## Finding the pressure that gives Cs2TiBr3Cl3 (R3m) a target lattice parameter c

The aim of this search is to find the pressure at which the lattice parameter c of Cs2TiBr3Cl3 (R3m) reaches 17.3799 Å, within 0.0500 Å. Each run is a PBE calculation in SIESTA. Only the settings 0, 1.5, 3 and 4.5 GPa can be computed.

The starting point is 0 GPa, and the result there is 18.1769 Å. So far the value is too high. It is known that pressure usually shortens the lattice parameters, and this points to 3 GPa as the next setting. The run there returns 17.3697 Å. The search is complete after two runs, because this value is within the tolerance.